At which biaxial strain in the (001) plane does the minimum direct gap of ZrHfO4 (P-4m2) come to 5.673 eV, within 0.030 eV? We settle this by calculations with G0W0@LDA in ABINIT 10.8.3. All structures were first relaxed with LDA and then used as they were. Calculations are available only at the following settings: 0, +0.8, +1.6 and +2.4 %.

At 0 %, the first run gives 6.266 eV. Starting at the limit of the range, the first run gave too high a value. The remaining settings all lie on one side of it. Of these, +0.8 % comes next. Its run gives 6.079 eV.

A straight line through the last two runs reaches the target at about +2.54 %. The nearest available setting is +2.4 %, which gives 5.677 eV. With that, the target is met within the tolerance, and the search ends.